Screening crystals that contain indium for a specified minimum optical phonon frequency

Aim: to find which of 12 crystals that contain indium has a minimum optical phonon frequency of 81 cm⁻¹, within 2 cm⁻¹. The minimum optical phonon frequency is calculated with MACE-MPA-0 in MACE, one candidate at a time. The bulk modulus of each candidate is known from earlier calculations and is listed below.

\begin{tabular}{lr}
\hline
candidate & bulk modulus (GPa) \\
\hline
Ga7InAs8 (Pm) & 59.66 \\
Al3GaIn2N6 (Cm) & 160.71 \\
NaIn2 (I4/mmm) & 22.95 \\
GaIn3Sb4 (P-43m) & 42.99 \\
In4Co7Au (P2/m) & 136.72 \\
Al5InAs5P (Cm) & 78.36 \\
GaIn4Sb4As (Cm) & 43.22 \\
AlIn4As3P2 (R3m) & 62.91 \\
GaIn3As2N2 (P3m1) & 75.04 \\
ScAlIn2O6 (P-6m2) & 159.44 \\
Ga2InSb3 (R3) & 45.90 \\
Sc5InN6 (P2/m) & 187.69 \\
\hline
\end{tabular}

Earlier work on crystals that contain indium shows that a higher bulk modulus is mostly found together with a higher minimum optical phonon frequency, and this is used to direct the search.

NaIn2 is calculated first, giving a minimum optical phonon frequency of 57 cm⁻¹. Too low. Moving to a higher bulk modulus, the search takes GaIn3As2N2, whose bulk modulus is 75.04 GPa, and obtains 47 cm⁻¹. The result for GaIn3As2N2 moved away from the target, contrary to the working rule, so the bulk modulus is not all that counts. The search continues. Since the value lies below the target, ScAlIn2O6 is chosen for its higher bulk modulus of 159.44 GPa. Its result is 81 cm⁻¹. The crystal sought has thus been found, and the search is complete.